Locating the thickness of a film with (100) faces at which Ti2O3 (Pnma) reached the desired mean nearest-neighbour distance

For Ti2O3 (Pnma), the aim was to find the thickness of a film with (100) faces at which the mean nearest-neighbour distance came to 1.9454 Å, to within 0.0030 Å. This was done by calculations with PBEsol, using Quantum ESPRESSO. Only the settings 3.9, 7.8, 11.7 and 15.6 Å were open to calculation.

The search began at 7.8 Å, where the value came out at 1.9790 Å. The value was too high. Since one run alone did not indicate the direction, a second one followed at 15.6 Å, giving 1.9967 Å. Going the other way, to 3.9 Å, gave 1.9450 Å, since the last step had led away from the target. This result met the target of 1.9454 Å within the tolerance, which ended the search after three runs.